**Tuning the lattice parameter c of GaInAsP (P3m1) by share of Ga replaced by Al**

I wanted to find the share of Ga replaced by Al at which GaInAsP (P3m1) had a lattice parameter c of 6.837 Å, to within 0.002 Å, and ran PBE calculations in VASP to find it. I was limited to runs at 0, 33.3, 66.7 and 100 %, so no intermediate settings were tried.

The starting point was 66.7 %, and the run there gave 6.815 Å. The value was below the target, but a single run gave no direction, so I tried 33.3 % as well. That gave 6.824 Å.

Right direction, not far enough. The next run, further along at 0 %, gave 6.838 Å. That matched the target of 6.837 Å within the tolerance, so I stopped. If one interpolates between the runs, 6.837 Å exactly would fall at about 2.4 %.